Finding the biaxial strain in the (001) plane at which Lu4CoSn8 (Pmm2) reaches a target volume per atom

Here the biaxial strain in the (001) plane is varied until the calculated volume per atom of Lu4CoSn8 (Pmm2) lies within 0.020 Å³ of 23.037 Å³. All runs use PBEsol in VASP. No runs can be made between the listed settings, which are -0.5, 0, +0.5 and +1 %.

Starting at 0 %, the workflow obtains 23.146 Å³.
The latest result is too high. The next setting is taken from the side indicated by the fact that stretching a crystal usually gives it more volume, so the search proceeds to -0.5 %, where the value is 23.026 Å³.
This result lies within the tolerance around the target of 23.037 Å³, so the search stops here after two runs.
If the results are interpolated, exactly 23.037 Å³ corresponds to a setting of about -0.454 %.